**Search over biaxial strain in the (0001) plane for a target volume per atom in ZrTi2Ta2VC6 (P3m1)**

For ZrTi2Ta2VC6 (P3m1), the biaxial strain in the (0001) plane was sought at which the volume per atom equals 10.41 Å³ to within 0.02 Å³, using GPAW with PBEsol. The runs are restricted to the settings -3, -2, -1 and 0 %.

The search was started at 0 %, where a value of 10.55 Å³ was obtained. As the result is too high and stretching a crystal usually gives it more volume, the search was moved accordingly. With −1 %, 10.41 Å³ was obtained. The required value of 10.41 Å³ is reproduced within the tolerance. No further settings were tried.